The density of CdAu10Sn (C2) should reach 17.256 g/cm³, within 0.020 g/cm³. The biaxial strain in the (001) plane needed for this is found from PBEsol calculations in GPAW 26.7.0. Calculations are available only at the following settings: -1.5, -0.75, 0, +0.75 and +1.5 %.

The run at 0 % comes first and gives 17.115 g/cm³. Because stretching a crystal usually lowers its density and the value so far is too low, -1.5 % is the setting to try next. It gives 17.243 g/cm³. This is within the tolerance, which ends the search after two runs.